### Finding the thickness of a film with (11-20) faces that gives GaAlN2 (P3m1) the wanted electron affinity

The aim here is to find the thickness of a film with (11-20) faces at which GaAlN2 (P3m1) has an electron affinity of 3.479 eV, within 0.020 eV. The calculations use HSE06@PBE in GPAW 26.7.0. For the structures, we relied on a prior relaxation with PBEsol. The available runs cover 4.7, 6.3, 7.9 and 9.4 Å, and nothing in between or beyond.

We start at 6.3 Å, which gives 3.212 eV.

Too low so far. To see which way the value moves, we add a run at 4.7 Å, which gives 3.488 eV. That counts as a match for the target, and the search ends here after two runs.